The aim is to identify which of 15 films that contain selenium has an electron affinity of 4.7 eV within 0.1 eV. Candidates are calculated one after another with PBE in VASP.

The band gap of each candidate, known from earlier calculations, is listed below.

| candidate | crystal structure | film | band gap (eV) |
|---|---|---|---|
| PdSeS(100) | Pca2_1 | 5.8 Å | 0.736 |
| ZrHfSeO3(010) | – | 10 Å, Se at the surface | 1.921 |
| Zn2Hg2TeSe2S(11-20) | R3m | 8.6 Å | 1.050 |
| Zn2Cd3TeSe4(010) | Cm | 8.6 Å | 1.468 |
| Sc2GeTe2Se2(100) | Imm2 | 8.4 Å | 0.557 |
| Pb5Te4Se(100) | C2/m | 6.6 Å | 0.652 |
| Pb5SeS4(100) | Immm | 4.3 Å | 1.602 |
| Zn5Te2Se2S(11-20) | R3m | 8.3 Å | 1.736 |
| CdPbTeSe(11-20) | R3m | 4.4 Å | 2.009 |
| ZnCdSe2(11-20) | P3m1 | 8.4 Å | 1.705 |
| Mg3Zn3Se5S(010) | Cm | 12.3 Å | 2.125 |
| GaCuSeS(010) | Cc | 3.9 Å | 1.974 |
| Zn3SeS2(10-10) | – | 10 Å, Se at the surface | 1.770 |
| Hg3TeSe2(010) | Imm2 | 13.6 Å | 0.202 |
| ZnCd3Te2Se2(010) | Cm | 11.1 Å | 1.263 |

For films that contain selenium, it is known from earlier results that a larger band gap is mostly accompanied by a smaller electron affinity. This trend is used to select the next candidate.

The calculation of GaCuSeS(010) is carried out first and gives 3.7 eV. A smaller band gap is sought in the next candidate because the last result lies below the target. This leads to PdSeS(100), with 0.736 eV, which gives 4.7 eV. This crystal is therefore accepted as the one looked for, and the search is concluded.